## Screening crystals of space group Pm for a given maximum zone-centre phonon frequency without LO shift

We search 9 crystals of space group Pm for a maximum zone-centre phonon frequency without LO shift of 405.25 cm⁻¹, allowing 30.00 cm⁻¹. The maximum zone-centre phonon frequency without LO shift of each candidate is computed separately with MACE-MPA-0+D3(BJ) in MACE 0.3.16.

The table lists the bulk modulus for each candidate, taken from earlier calculations.

```json
[
  {"candidate": "Si2Ge3SnN8", "bulk modulus (GPa)": 171.38},
  {"candidate": "SiGeSnN4", "bulk modulus (GPa)": 121.51},
  {"candidate": "MgZn2CdTe4", "bulk modulus (GPa)": 45.23},
  {"candidate": "W2Mo2TeSe7", "bulk modulus (GPa)": 54.94},
  {"candidate": "HfSn3Se3S5", "bulk modulus (GPa)": 36.73},
  {"candidate": "HfPtSe2S2", "bulk modulus (GPa)": 38.79},
  {"candidate": "MgZn2CdSe4", "bulk modulus (GPa)": 53.50},
  {"candidate": "MgZn2CdS4", "bulk modulus (GPa)": 68.90},
  {"candidate": "ZnAl6SiN8", "bulk modulus (GPa)": 188.60}
]
```

The choice is guided by earlier results for crystals of space group Pm: where the bulk modulus is higher, the maximum zone-centre phonon frequency without LO shift is mostly higher as well.

We begin with Si2Ge3SnN8, which gives 939.68 cm⁻¹. Too high. The next choice is MgZn2CdS4, whose bulk modulus of 68.90 GPa is lower, and its result is 346.42 cm⁻¹. Since the value is below the target, we turn to SiGeSnN4, with a higher bulk modulus of 121.51 GPa. It returns 832.48 cm⁻¹. Status: no match found. The rule guiding the search, together with the results so far, puts the required bulk modulus between 68.90 GPa and 121.51 GPa. None of the candidates not yet computed lies there. Closest result: MgZn2CdS4, with 346.42 cm⁻¹.